Search for a target mean nearest-neighbour distance among crystals of space group P-3m1

This section searches 12 crystals of space group P-3m1 for a crystal with a mean nearest-neighbour distance of 3.09 Å, allowing a deviation of 0.05 Å. Calculations with PET-OMat-S+D3(BJ) in UPET are carried out for one candidate after another.

Before the search, the mean atomic mass of all candidates is known. The values are given below.

| candidate | mean atomic mass (u) |
|---|---|
| Bi2SeS2 | 112.21 |
| HfSn2S6 | 67.59 |
| LaYO3 | 55.16 |
| Sc2O3 | 27.58 |
| SnBi2Sb2Te7 | 139.45 |
| AlGaCu2O4 | 35.97 |
| LuYAl2O6 | 41.38 |
| La2O3 | 65.16 |
| In2SeS | 85.17 |
| Y2O3 | 45.16 |
| ZrSnSe2S2 | 72.00 |
| Sr3P2 | 64.96 |

Earlier results for crystals of space group P-3m1 show that those with a higher mean atomic mass mostly have a larger mean nearest-neighbour distance. This guides the choice of candidates.

The search begins with LuYAl2O6, and the calculation gives 1.93 Å. The value falls short of the target. The next choice is SnBi2Sb2Te7, which has a higher mean atomic mass of 139.45 u, and the calculation gives 3.07 Å. That result is within the tolerance, so this is the crystal that was sought.